Task: find which of 13 crystals of space group P3m1 has a density of 5.6 g/cm³, within 0.1 g/cm³. Density is calculated one candidate at a time with MACE-MPA-0+D3(BJ) in MACE. Known mean atomic mass for all candidates is listed below.

```
candidate    mean atomic mass (u)
GaIn3Te2Se2                 103.4
Al7InN8                      26.0
GaIn3Se4                     91.3
In4Te2SeS                   103.2
Al5InP6                      36.3
Ga2AsP                       61.3
La5YO9                       61.8
Mo4Se7S                      80.7
Si3GeO8                      23.7
MgHgS2                       72.3
Al8Te2Se3S3                  50.3
Ga4TeSe2S                    74.6
Al5InN6                      27.8
```

In earlier results for crystals of space group P3m1, the mean atomic mass and the density mostly rise together. A candidate with a higher mean atomic mass is therefore expected to have a higher density.

First run: Al5InN6, giving 4.1 g/cm³. Ga2AsP follows, chosen for its higher mean atomic mass of 61.3 u. Result: 4.7 g/cm³. The result is below target. Next is Ga4TeSe2S, with a higher mean atomic mass of 74.6 u, giving 4.9 g/cm³. The value is too low. GaIn3Se4, whose mean atomic mass is higher at 91.3 u, gives 5.2 g/cm³. To raise the value, In4Te2SeS (mean atomic mass 103.2 u, so higher) is tried: 5.3 g/cm³. The value is too low. GaIn3Te2Se2, whose mean atomic mass is higher at 103.4 u, gives 5.5 g/cm³. With this result inside the tolerance, this crystal is the answer. The search ends.